Which of 8 crystals of space group Cmc2_1 has a band gap of 1.33 eV, to within 0.08 eV? I answer it with PBE+D3 in GPAW, one candidate after another. The geometries are those relaxed with PBEsol, a separate step with another method. The table below lists the mean atomic mass of each candidate, which is already known.

| candidate | mean atomic mass (u) |
|---|---|
| Ga3AsP2 | 57.67 |
| Al3As2P | 43.63 |
| Ge3N2O3 | 36.74 |
| Si2N2O | 20.04 |
| In3AsP2 | 80.22 |
| Al3PN2 | 23.32 |
| Al3Sb2P | 59.24 |
| Si3N2O3 | 20.03 |

Among crystals of space group Cmc2_1, a higher mean atomic mass mostly goes with a smaller band gap, according to earlier results. That guides which candidate I try.

In3AsP2 goes first, at 0.41 eV. Too low, so I move to a lower mean atomic mass. Al3Sb2P has 59.24 u and comes out at 1.32 eV. This meets the target 1.33 eV within the tolerance, and the search ends with this crystal.